# Pressure as a control on the maximum zone-centre phonon frequency without LO shift of CoSi2 (fluorite)

We sought the pressure at which the maximum zone-centre phonon frequency without LO shift of CoSi2 (fluorite) reached 364.20 cm⁻¹ to within 2.00 cm⁻¹, using PET-OMat-S calculations in UPET. Only the settings 0, 5, 10 and 15 GPa were accessible to the calculations.

Starting at 0 GPa, we obtained 341.93 cm⁻¹.

Because the first run, at an extreme setting, already gave a value that was too low, the search could only move in one direction. 10 GPa came next and gave 363.77 cm⁻¹. This was within the tolerance, and the search ended after two runs.